Using UPET and PET-OMAD-S, a series of runs was performed on BN (zinc blende) to locate the share of N replaced by As at which its Debye temperature equals 1780.45 K within 60.00 K. The available settings are limited to 0, 25, 50, 75 and 100 %.

The value obtained at 100 %, the starting point, is 623.78 K.

The value from the first run, taken at an end of the range, was too low. Since the search cannot go further in that direction, it proceeds to 75 %, where the value is 750.17 K.

Continuing beyond the last setting to 25 % gives 1149.05 K, as the previous step had not gone far enough.

The last step went in the right direction but not far enough, so the next run is at 0 %, which gives 1775.57 K.

This agrees with the target of 1780.45 K within the tolerance, and the search ends after four runs.